Calculations with PBEsol, performed in VASP, were used to establish at which pressure the density of SrZrAl2O6 (P4/mmm) came to 5.620 g/cm³ within a tolerance of 0.010 g/cm³. Only the settings 0, 3, 6 and 9 GPa were accessible to the calculations.

The search began at 0 GPa, where the result was 5.467 g/cm³.

The current value was too low, and because pressure raises the density, the search turned to the side this implied. At 6 GPa the result was 5.618 g/cm³. The value was within the tolerance, so the search concluded after two runs.